The aim is to find, among 11 crystals of space group Cm, one with an estimated Vickers hardness of 30.01 GPa, to within 0.10 GPa. Candidates are calculated one after another with PBEsol, using VASP 6.6.1. For each candidate, the bulk modulus is already available from earlier work. The table lists them.

```
candidate      bulk modulus (GPa)
B2PN                       228.78
Al2GaInSbAsP2               65.61
Si9Ge2Sn                    83.25
Ga3In2As5                   62.59
Al2InSb2As                  54.49
AlGa2SbP2                   72.13
Al3Ga3SbAs3P2               71.98
AlIn2As2P                   64.84
AlGa2As3                    70.48
Ga4InP5                     80.55
Ga5SbAs4                    64.91
```

In previous results for crystals of space group Cm, the estimated Vickers hardness is mostly higher when the bulk modulus is higher. That trend guides which candidate to try.

The search begins with Ga4InP5, whose estimated Vickers hardness is 7.21 GPa.

The value falls short, so the next choice is B2PN, with a higher bulk modulus of 228.78 GPa. It comes out at 30.08 GPa.

That matches the target 30.01 GPa within the tolerance, and the search ends after two runs.